We seek the biaxial strain in the (001) plane at which CaMgSi2O6 (C2/c) attains a minimum direct gap of 7.023 eV, within 0.020 eV, using HSE06@PBE calculations in GPAW. Before these calculations, the structures were relaxed using LDA. Calculations are, however, available only at -2, -1, 0, +1 and +2 %, so the answer must be drawn from these settings alone.

Starting at −1 %, one obtains 7.355 eV. The result lies above the target, but one run cannot indicate the direction to move. A second run at +1 % gives 7.142 eV.

Taking the last two results to lie on a straight line gives an estimate of about +2.1 %, and the run is made at the nearest available setting, +2 %. It gives 7.024 eV. This falls within the tolerance, and the search concludes after three runs.